Calculations with PBE, run in VASP, are used to find the strain along [110] under uniaxial stress that brings the transverse strain of Cu2HgI4 (I-42m) to 0.65 %, allowing 0.06 % either way. The calculations can only be run at a fixed set of settings, however: -2.4, -1.2, +1.2 and +2.4 %.

A first calculation at +2.4 % comes out at -0.58 %.

Because a crystal that is stretched in one direction usually shrinks across it, a value that is too low points towards +1.2 %. Running that setting yields -0.29 %.

Drawing a straight line through the two most recent results puts the target near -2.7 %. We run at -2.4 %, the closest setting on offer, and get 0.64 %.

That is within the tolerance, so the search stops here.